The question here: at what share of Pb replaced by Cd does the density of PbS (rock salt) reach 7.1 g/cm³, within 0.1 g/cm³? We answer it with PBEsol calculations in the unnamed code. Keep in mind that the runs are limited to 0, 25, 50, 75 and 100 %.

The first run, at 25 %, gives 7.4 g/cm³. This lies above the target. To see which way the value moves, we run at 50 % as well and get 7.0 g/cm³. That is within the tolerance, so the search ends here after two runs. Interpolated between the runs, the setting for exactly 7.1 g/cm³ comes out near 43.8 %.